The target is a work function of 4.283 eV for NbW2 (P-3m1), with a tolerance of 0.004 eV. The thickness of a film with (10-10) faces is varied, and each setting is calculated with PBEsol in CP2K 2026.2. Only the values 3.9, 7.8, 11.7 and 15.6 Å can be sampled in the calculations.

A first run at 3.9 Å yields 4.468 eV. Run one used the outermost setting, and the value came out too high. The remaining settings are all on one side. The search moved to 11.7 Å. This run gave 4.286 eV. With 4.286 eV at 11.7 Å, the target of 4.283 eV is met. In total, two runs were made.